# Screening crystals of space group C2 that contain tellurium for a chosen minimum direct gap

Of 9 crystals of space group C2 that contain tellurium, one was sought with a minimum direct gap of 0.49 eV, within 0.02 eV. The minimum direct gap was calculated candidate by candidate, using PBE in GPAW 26.7.0.

For each candidate the volume per atom had been calculated before. The table gives these values.

```
candidate    volume per atom (Å³)
CdHg2Te3                   33.342
Al2Ag2TeSe3                26.743
Te5Se                      33.475
In2CdTe2Se2                33.584
BiSbTe3                    35.658
Al2Cu2TeSe3                23.707
Li2Al2TeSe3                25.415
TeSe                       31.357
Al2Au2TeSe3                26.543
```

Previous results for crystals of space group C2 that contain tellurium had shown that the minimum direct gap was mostly smaller where the volume per atom was larger. This was used to pick candidates.

The search began with Li2Al2TeSe3. Result: 2.64 eV.

Above target, so the search went to In2CdTe2Se2, whose volume per atom of 33.584 Å³ is larger. Result: 0.72 eV.

Result too high. Moved to a larger volume per atom with BiSbTe3 (35.658 Å³): 0.49 eV.

Its result lay within the tolerance, so this was the crystal looked for. The search ended after three runs.